One candidate at a time, GLLB-SC calculations in GPAW give the band gap of 9 crystals with the cubic perovskite structure, until one reaches 3.846 eV within 0.100 eV. A relaxation with PBE preceded these calculations and fixed the structures. Below, the mean atomic mass is listed for each candidate. These values are already known.

```
candidate  mean atomic mass (u)
SnPbO3                    74.78
CsCdF3                    60.46
CsSnBr3                   98.27
SrHfO3                    62.82
CaTiO3                    27.19
BaTiO3                    46.64
SrTiO3                    36.70
PbTiO3                    60.61
CsPbI3                   144.16
```

Within crystals with the cubic perovskite structure, earlier results link a higher mean atomic mass to a smaller band gap in most cases. This points the search to the next candidate.

1. The calculation for SnPbO3, the first candidate, gives 3.182 eV.
2. Since the value falls short of the target, PbTiO3 follows, with a lower mean atomic mass of 60.61 u. It yields 3.093 eV.
3. Against the rule of thumb, PbTiO3 lies further from the target. Other factors than the mean atomic mass play a part, and we go on. To raise the result, we choose BaTiO3, whose mean atomic mass of 46.64 u is lower. The calculation gives 3.645 eV.
4. The last two results, joined by a straight line, reach the target at a mean atomic mass of about 41.55 u. Next comes SrTiO3, the closest left at 36.70 u, which gives 3.827 eV.

The search stops here, since this crystal meets the requirement. It took four runs.